Which biaxial strain in the (001) plane puts the mean nearest-neighbour distance of CaPd2As2 (I4/mmm) at 2.627 Å, within 0.001 Å? Calculations with r2SCAN in VASP settle it. Runs are only available at -4.5, -3, -1.5 and 0 %.

The first run, at 0 %, gives 2.649 Å.

So far the result is too high. Because stretching a crystal usually moves its atoms apart, the setting moves to -1.5 %, which gives 2.639 Å.

The last two runs, joined by a straight line, put the target near -3.3 %. The closest available, -3 %, gives 2.632 Å.

A linear estimate from the last two runs points to about -4.1 %, so I ran the nearest setting, -4.5 %: 2.627 Å.

That is within the tolerance, so the search stops here.